# Worked exercise: setting the mean nearest-neighbour distance of BN (wurtzite) through the strain along [1-100] under uniaxial stress

Using PBE in VASP, we searched for the strain along [1-100] under uniaxial stress at which the mean nearest-neighbour distance of BN (wurtzite) equalled 1.539 Å within 0.002 Å. Calculations were limited to the settings -2.4, -1.2, 0, +1.2 and +2.4 %.

We began at 0 % and obtained 1.567 Å. Given a value that was too high, and given that stretching a crystal usually moves its atoms apart, the search moved to -1.2 %. The calculation returned 1.554 Å.

From the last two runs, a linear estimate put the target at about -2.6 %. The nearest setting we could use was -2.4 %. It gave 1.540 Å. This was within the tolerance of the target, and the search ended after three runs.